The task is to find the strain along [010] under uniaxial stress that brings the band gap of Ge3PbO8 (C2/m) to 0.97 eV, within 0.02 eV. Each run is an SCAN calculation in VASP. The geometries come from an earlier relaxation with r2SCAN. Runs are available only at -1.6, -0.8, 0, +0.8 and +1.6 %.

First run: at -0.8 %, the result is 0.91 eV. The value lies below the target. One point does not fix the direction. So we try 0 % next, which gives 0.83 eV.

Draw a straight line through the last two results. It meets the target near -1.40 %. We run the nearest setting, -1.6 %, and get 1.00 eV. The search ends without a match. Settings -1.6 % and -0.8 % sit next to each other. Their results enclose 0.97 eV. Neither is close enough. The best run is -1.6 %, giving 1.00 eV. A linear estimate places the target at about -1.33 %.